# Target transverse strain for CaNiSi2O6 (C2/c) and the strain along [001] under uniaxial stress that gets there

The question is at what strain along [001] under uniaxial stress the transverse strain of CaNiSi2O6 (C2/c) reaches 0.404 %, to within 0.040 %. It is answered by calculations with rigid-ion Morse in LAMMPS 22 Jul 2025. The set-up allows -2, -1, +1 and +2 % only, so any answer has to come from one of these.

Starting at -1 %, the result is 0.182 %. Current result too low. Physically, a crystal that is stretched in one direction usually shrinks across it. That points towards -2 %, which returns 0.391 %. This meets the target of 0.404 % to within the tolerance, and the search ends.